The question is which of 15 crystals of three elements has a density of 5.975 g/cm³, to within 0.200 g/cm³. We answer it with SCAN calculations in GPAW 26.7.0, one candidate at a time. We list the known mean atomic mass of all candidates below.

| candidate | structure | mean atomic mass (u) |
|---|---|---|
| Mg2SeS | P-4m2 | 39.9 |
| CuBSe2 | I-42d | 58.1 |
| Ca3ZnO4 | Imm2 | 31.2 |
| Na3InF6 | Fm-3m | 29.8 |
| GaAlP2 | P-4m2 | 39.7 |
| SnSiO4 | F-43m | 35.1 |
| CsNbO3 | P4mm | 54.8 |
| HfNiGe | half-Heusler | 103.3 |
| CaLiAs | P-6m2 | 40.6 |
| ZrSeO | half-Heusler | 62.1 |
| LaAlO3 | cubic perovskite | 42.8 |
| Cd4TeSe3 | Cm | 101.8 |
| Si6GeSn | P-42m | 45.0 |
| Al4CuW | I4/mmm | 59.2 |
| Na3ScF6 | Fm-3m | 22.8 |

In earlier results for crystals of three elements, the density is mostly higher where the mean atomic mass is higher. This guides which candidate we examine next.

Starting with HfNiGe, we find a density of 10.650 g/cm³.

The value exceeds the target, and we choose CsNbO3, whose mean atomic mass is lower at 54.8 u. It gives 5.112 g/cm³.

A linear estimate from the last two points suggests a mean atomic mass near 62.4 u. The closest remaining candidate is ZrSeO, at 62.1 u, giving 5.864 g/cm³.

ZrSeO meets the target with 5.864 g/cm³, after three runs.